### How the pressure must be set to reach the wanted linear thermal expansion coefficient at 300 K in Cu3Pt (Cu3Au type)

Task: determine the pressure for which the linear thermal expansion coefficient at 300 K of Cu3Pt (Cu3Au type) equals 10.1 ×10⁻⁶/K to within 0.1 ×10⁻⁶/K, using PBEsol calculations in VASP. The available settings are 0, 1.5, 3 and 4.5 GPa. Runs cannot be performed anywhere else.

A first calculation at 0 GPa yields 11.4 ×10⁻⁶/K. The first run, at the outermost setting, gave a value that is too high. With that, the search can only move in one direction. Next comes 1.5 GPa, with a result of 10.9 ×10⁻⁶/K.

A straight line through the last two runs reaches the target at about 3.9 GPa. The nearest available setting is 4.5 GPa, which gives 10.1 ×10⁻⁶/K. That is close enough to the target, so we stop here.